At which thickness of a film with (110) faces does the mean nearest-neighbour distance of Ti2AlGa (Pmmm) reach 2.7491 Å, within 0.0020 Å? Calculations with PBE in the unnamed plane-wave code answer this. Only the settings 4.6, 6.9, 9.3 and 11.6 Å are available for the runs, so the answer has to be one of these.

The first run, at 11.6 Å, gives 2.7778 Å. Next comes 6.9 Å, which gives 2.7634 Å. It is chosen because the first run, made at the extreme setting, gave a value that was too high, so only settings on the opposite side are left to try. We are moving the right way but have not arrived yet, so we continue to 4.6 Å. The result is 2.7477 Å. No more runs are needed, since this result is within the tolerance of the target.